## Finding the strain along [001] under uniaxial stress that gives CsPbBr3 (cubic perovskite) the wanted minimum direct gap

What we want is the strain along [001] under uniaxial stress at which CsPbBr3 (cubic perovskite) has a minimum direct gap of 1.036 eV, give or take 0.020 eV. To find it, we run PBEsol calculations in GPAW. Our options for the calculation are -4.5, -3, -1.5 and 0 %. Any answer has to be one of these.

We start at 0 % and get 1.364 eV. Look at where we started: an end of the range, and the value was already too high. Only one direction is left, so we go to -1.5 %, which gives 1.269 eV. From a linear estimate based on the last two runs, the target should be near -5.2 %, so the next run is at -4.5 %, the nearest available, giving 1.032 eV. Here the result is inside the tolerance, and the search is done after three runs.